Candidates for a given formation energy from crystals that contain barium

Among 12 crystals that contain barium, which one has a formation energy of -2.27 eV/atom? The tolerance is 0.10 eV/atom. Candidates are calculated one after another with PBE in VASP.

For each candidate, the volume per atom is already available from earlier calculations. These values are collected in the following table.

| candidate | structure | volume per atom (Å³) |
|---|---|---|
| Ba2SrHfTi2O9 | Cmmm | 13.4 |
| Ba2TiTaO6 | P4/mmm | 13.7 |
| BaTi2SnO6 | P4mm | 13.9 |
| Ba3Ni4Si16 | I4/mmm | 17.6 |
| BaSiN2 | Cmce | 15.7 |
| BaCaSO | R3m | 22.9 |
| Ba2Hf2N3F3 | P4mm | 17.5 |
| BaSr2Ti3O9 | Cmmm | 12.5 |
| BaRu2PbO6 | P4/mmm | 13.0 |
| Ba3Mg2Ta3Sb10 | Amm2 | 27.3 |
| BaLa2V5 | P6_3/mmc | 24.6 |
| Ba3SrSb2 | Immm | 43.1 |

Within crystals that contain barium, the volumes per atom and formation energies from earlier results mostly rise together. A larger volume per atom thus points to a higher formation energy. This guides which candidate is tried next.

The calculation for Ba3Mg2Ta3Sb10 comes first. It yields -0.09 eV/atom. The value is above the target. The next candidate needs a smaller volume per atom. BaSr2Ti3O9 has 12.5 Å³ and gives -3.13 eV/atom. A straight line through the last two results puts the target at a volume per atom of about 16.7 Å³. Of the crystals left, Ba2Hf2N3F3 comes nearest with 17.5 Å³, and it gives -2.18 eV/atom. This crystal meets the requirement. The search ends after three runs.